Which of the crystals that contain zinc has the wanted bulk modulus?

This example searches among 10 crystals that contain zinc. The goal is a bulk modulus of 42.68 GPa, within 5.00 GPa. Each run calculates one candidate with MACE-MPA-0 in MACE 0.3.16. Start with what is known. Earlier calculations give the following formation energies for the candidates.

| candidate | structure | formation energy (eV/atom) |
|---|---|---|
| Mg2Zn2Ge3SnO12 | R3 | -1.97 |
| ZnCoCu4Pb2Se8 | Amm2 | -0.26 |
| Mn2ZnIn8Cu | P422 | 0.04 |
| Zn2AlGa3O8 | R-3m | -2.14 |
| ZnCd2HgSe4 | Pm | -0.54 |
| ZnPb3Se2S2 | Cm | -0.49 |
| ZnSiSbP | I2_12_12_1 | -0.09 |
| MgZnSn2O4 | P4/mmm | -1.26 |
| Mg3ZnSi2O8 | R-3m | -2.69 |
| Mg2ZnHgTe2S2 | Fmm2 | -0.74 |

To choose, we look at earlier results for crystals that contain zinc. There, a lower bulk modulus mostly goes with a higher formation energy.

The search begins with ZnPb3Se2S2, which gives 17.94 GPa.

This is too low. So we pick a crystal with a lower formation energy: Mg2ZnHgTe2S2, with -0.74 eV/atom. It gives 40.26 GPa.

This matches the target of 42.68 GPa, so this crystal is the answer.